Which of 9 films with (11-20) faces reaches a surface energy of 0.62 J/m², within 0.06 J/m²? To answer this, the surface energy is calculated with r2SCAN in VASP, one candidate after another. The mean nearest-neighbour distance of each candidate, known from earlier calculations, is listed in the following table.

```
candidate          crystal structure    film  mean nearest-neighbour distance (Å)
GaAlAs2(11-20)                   R3m   8.1 Å                               2.4323
AlGaSbAs(11-20)                  R3m   8.3 Å                               2.4910
Mg3HgSe2S2(11-20)               P3m1   4.1 Å                               2.4974
NbSi3C4(11-20)                   R3m   7.8 Å                               1.8597
Al5SbAs3P(11-20)                 R3m   8.1 Å                               2.4259
LuYO3(11-20)                    P3m1   3.6 Å                               2.0941
Mg2Cd3Te5(11-20)                 R3m   4.6 Å                               2.7423
CoPtO2(11-20)                   R-3m   7.0 Å                               1.9044
GaInP2(11-20)                   P3m1  10.0 Å                               2.3885
```

Earlier results for films with (11-20) faces show that those with a larger mean nearest-neighbour distance mostly have a lower surface energy, and this trend guides the choice of candidates.

The search begins with Al5SbAs3P(11-20), whose surface energy comes out as 0.76 J/m². The result is too high, so a candidate with a larger mean nearest-neighbour distance is needed, and AlGaSbAs(11-20), at 2.4910 Å, gives 0.63 J/m². The search therefore ends with this crystal, which matches the target of 0.62 J/m² after two runs.